Among 12 crystals of three elements, which one has a density of 4.2 g/cm³, within 0.1 g/cm³? rev-vdW-DF2 calculations in VASP are run for one candidate at a time.

The table lists the mean atomic mass of all candidates, known beforehand.

| candidate | mean atomic mass (u) |
|---|---|
| CaSb2O6 (P-31m) | 42.2 |
| Mn2PBr (P3m1) | 55.2 |
| PdBrCl (R3m) | 73.9 |
| Cd4SeS3 (P4/mmm) | 78.1 |
| MoPbSe4 (P3m1) | 103.2 |
| Sn3Te2Se (P-3m1) | 115.1 |
| Zr3Se5S (P3m1) | 77.8 |
| GeSn2C2 (R3m) | 66.8 |
| Mg3I5Cl (P31m) | 82.5 |
| FeNiCl4 (C2/m) | 42.7 |
| LiCu2P2 (I4/mmm) | 39.2 |
| CrPtTe4 (P2/m) | 126.2 |

The choice follows a trend seen in earlier results for crystals of three elements. There, a higher mean atomic mass mostly means a higher density.

The first candidate is CrPtTe4. Its density is 8.2 g/cm³. Too high. Next is a crystal with a lower mean atomic mass, FeNiCl4 at 42.7 u. Result: 3.5 g/cm³. By a straight line through the two latest results, the target lies near a mean atomic mass of 55.1 u. Mn2PBr is closest among the rest, at 55.2 u, and gives 4.3 g/cm³. This crystal meets the target. Done.